Which of 10 crystals of space group Cm has a minimum direct gap of 1.5 eV, within 0.2 eV? The minimum direct gap is calculated with GLLB-SC in GPAW 26.7.0, one candidate at a time. Structures were relaxed beforehand with r2SCAN. The table gives the mean atomic mass of every candidate, already known before the search.

```
candidate    mean atomic mass (u)
Pb7Te3Se3S                 150.16
Al5GaP6                     32.54
ZrTi2GeO8                   32.30
HfTiO4                      48.39
Al4AsP3                     34.47
Ge2SnTe3                   107.80
Pb2TeS                     143.51
Al2GaInN4                   36.82
B2SbAs                      54.58
Cd2Bi2S4IBr                 97.78
```

For crystals of space group Cm, a higher mean atomic mass has mostly gone with a smaller minimum direct gap in earlier results. This guides the choice here. Began with HfTiO4 and got 5.5 eV. Too high, so next a crystal with a higher mean atomic mass: Pb7Te3Se3S (mean atomic mass 150.16 u), which gives 1.2 eV. From a linear estimate the target should lie at a mean atomic mass of about 143.06 u. The nearest candidate still untried is Pb2TeS, at 143.51 u, which gives 1.5 eV. This is the crystal sought (target 1.5 eV). Search stopped after three runs.